# Finding the thickness of a film with (11-20) faces that gives TaN (WC type) the density of states near the Fermi level we want

For TaN (WC type), we look for the thickness of a film with (11-20) faces that brings the density of states near the Fermi level to 0.529 states/eV per atom, within 0.007 states/eV per atom. Each run uses PBEsol in CP2K 2026.2. The settings we can actually compute are 5.9, 7.3, 8.8 and 10.2 Å, and that is the full list.

At 10.2 Å, our first calculation gives 0.413 states/eV per atom. Starting at an end of the range, we get a value that is too low. That leaves one direction to search in. 8.8 Å comes next and gives 0.501 states/eV per atom.

We move in the right direction, just not far enough. Next comes 7.3 Å, and it gives 0.526 states/eV per atom. We now hit 0.529 states/eV per atom within the tolerance, which finishes the search after three runs.